I ask which of 12 films with (001) faces that contain germanium has a work function of 4.62 eV, within 0.03 eV, and calculate the work function for one candidate at a time with PBEsol in VASP.

Earlier calculations give the following values of mean nearest-neighbour distance for the candidates.

| candidate | crystal structure | film | mean nearest-neighbour distance (Å) |
|---|---|---|---|
| TiSiGe(001) | C2/c | 10.8 Å | 2.548 |
| LiGe(001) | I4_1/amd | 17.1 Å | 2.681 |
| CrGeTe2(001) | Pnnm | 4.0 Å | 2.711 |
| CoRuSiGe(001) | P2_1 | 9.4 Å | 2.339 |
| Ge2Pb(001) | – | 7 Å, Ge at the surface | 2.959 |
| IrGe(001) | Pnma | 9.4 Å | 2.456 |
| Co2SiGe(001) | P2_1 | 17.9 Å | 2.298 |
| MnAlGe(001) | P4/nmm | 5.8 Å | 2.599 |
| Ru2SiGe(001) | P2_1 | 4.8 Å | 2.425 |
| NiRuGe2(001) | P2_1/m | 6.3 Å | 2.358 |
| Ti2Al3Ge(001) | – | 12 Å, Ge at the surface | 2.721 |
| NiGe(001) | Pnma | 5.7 Å | 2.318 |

I choose candidates with the help of earlier results for films with (001) faces that contain germanium: in these, the mean nearest-neighbour distance and the work function mostly move in opposite directions, so a larger mean nearest-neighbour distance points to a smaller work function.

The first candidate is NiRuGe2(001), and its work function comes out as 4.67 eV. Since the result lies above the target, I choose a candidate with a larger mean nearest-neighbour distance. It is Ru2SiGe(001) (2.425 Å), and the result is 4.78 eV. Contrary to the rule of thumb, Ru2SiGe(001) lands further from the target. The mean nearest-neighbour distance evidently does not decide everything, and the search goes on. To bring the value down I take IrGe(001), whose mean nearest-neighbour distance of 2.456 Å is larger. It yields 4.64 eV. So this is the crystal the search was meant to find.